I ran PBEsol in VASP 6.6.1 to find the pressure at which SrRuO3 (cubic perovskite) reaches a mean nearest-neighbour distance of 2.107 Å. The tolerance was 0.002 Å. Any run would have to use one of 0, 2.5, 5 and 10 GPa.

At 0 GPa, the first result is 2.117 Å.
Right now the value is too high. Since pressure usually brings the atoms closer together, I moved to 5 GPa. The value there is 2.100 Å.
A straight line through the last two runs reaches the target at about 2.9 GPa. The nearest available setting is 2.5 GPa, which gives 2.108 Å.
This one is within the tolerance. The search is finished.

I have put every run in the table below, in order.

```
pressure (GPa)  mean nearest-neighbour distance (Å)
0                                             2.117
5                                             2.100
2.5                                           2.108
```